The aim is to find, among 10 crystals of space group P3m1, one with a band gap of 0.580 eV to within 0.020 eV. Candidates are calculated one after another using SCAN in GPAW. Before these calculations, all structures had been relaxed using PBEsol. The table below gives the mean atomic mass of each candidate, which is available in advance.

| candidate | mean atomic mass (u) |
|---|---|
| GaBN2 | 27.14 |
| GeSnPbC | 102.64 |
| GaInBP3 | 48.05 |
| LiInSe2 | 69.93 |
| GaIn2N3 | 56.90 |
| AlGaBi2 | 128.67 |
| Al2Ga4P3N3 | 38.98 |
| AlGaIn2As4 | 78.25 |
| GaBP2 | 35.62 |
| TaNbC2 | 74.47 |

For crystals of space group P3m1, earlier results indicate that the band gap is mostly smaller where the mean atomic mass is higher. This trend guides the choice. First in line is GaIn2N3. Its calculated band gap is 0.227 eV. Since the result falls short of the target, the next candidate is Al2Ga4P3N3, with a lower mean atomic mass of 38.98 u. Its result is 0.000 eV. Contrary to the rule of thumb, Al2Ga4P3N3 gives a value further from the target, which shows that the mean atomic mass is not the only factor. Further candidates are calculated. A lower mean atomic mass is needed after this low result, and GaBN2, at 27.14 u, is calculated next, giving 3.843 eV. Joining the last two results by a straight line gives a mean atomic mass of roughly 37.19 u for the target. With a mean atomic mass of 35.62 u, GaBP2 is the closest of those left, and its result is 0.581 eV. In total four runs were needed to find the crystal that was looked for.